Finding the pressure that gives NiS (NiAs type) a chosen volume per atom

In this example we search for a value of the pressure. At that value, the volume per atom of NiS (NiAs type) should be 12.0 Å³, give or take 0.1 Å³. We use PBEsol in the unnamed code for every run. Only the following settings can be chosen for a run: 0, 5, 10 and 15 GPa.

First we try 0 GPa. We obtain 12.7 Å³. The current value is too high. Here the physics helps, since pressure lowers the volume per atom. The next setting is therefore 5 GPa. It gives 12.4 Å³.

Let us use a straight line through the last two results. It suggests about 11.7 GPa. The closest setting we can run is 10 GPa. The result there is 12.1 Å³. We have hit the target within the tolerance. The search is over.